Finding the pressure at which Y3Si6N11 (P4bm) reaches a target density

To answer at which pressure the density of Y3Si6N11 (P4bm) reaches 4.036 g/cm³ within 0.006 g/cm³, runs with PBE in VASP 6.6.1 are carried out. Within this work, runs are possible at 0, 1.5, 3 and 4.5 GPa and at no other settings.

A first run is made at 3 GPa and gives 4.121 g/cm³. It is known that pressure raises the density. With the present value too high, the next run therefore uses 1.5 GPa, which yields 4.079 g/cm³. From a straight line through the last two points, about 0.0 GPa should reach the target. Running at the nearest setting, 0 GPa, gives 4.036 g/cm³. Here the tolerance is met, and the search stops after three runs in total.